Among 11 elemental crystals, I looked for one with a maximum lasting d-shell moment of 1.00 μB (within 0.03 μB), calculating candidates one by one with PBEsol+DMFT in w2dynamics 1.1.5 on the bands of Quantum ESPRESSO 7.5. The crystal structures had been relaxed with PBEsol before these calculations. The calculations assume a paramagnet at 600 K.

For each candidate, the maximum instantaneous d-shell moment from earlier calculations is as follows.

```
candidate  structure  max. instantaneous moment of a d shell (μB)
Fe               hcp                                         1.85
Mn               bcc                                         2.20
Ni               fcc                                         1.04
Co               hcp                                         1.58
Mo               fcc                                         1.77
Fe               bcc                                         2.27
Ni               hcp                                         1.04
Ni              R-3m                                         1.04
Fe               fcc                                         1.91
Pd               hcp                                         0.73
Co               fcc                                         1.57
```

Earlier results for elemental crystals show that those with a larger maximum instantaneous d-shell moment mostly also have a larger maximum lasting d-shell moment, and this is used to guide the choice of candidates.

The first candidate is Ni (R-3m), with a calculated maximum lasting d-shell moment of 0.33 μB. Too low, so Fe (hcp) was next, as its maximum instantaneous d-shell moment of 1.85 μB is larger. The result was 0.31 μB. For Fe (hcp), the outcome departed from the target instead of approaching it, indicating that the maximum instantaneous d-shell moment is only a rough guide. Since the result is below the target, I chose a crystal with a larger maximum instantaneous d-shell moment, namely Fe (bcc) (2.27 μB), which gave 1.63 μB. A linear estimate from the last two points places the target near a maximum instantaneous d-shell moment of 2.07 μB. The closest remaining candidate is Mn, at 2.20 μB, which yielded 1.01 μB. This is the crystal in question, and the search ends after four runs.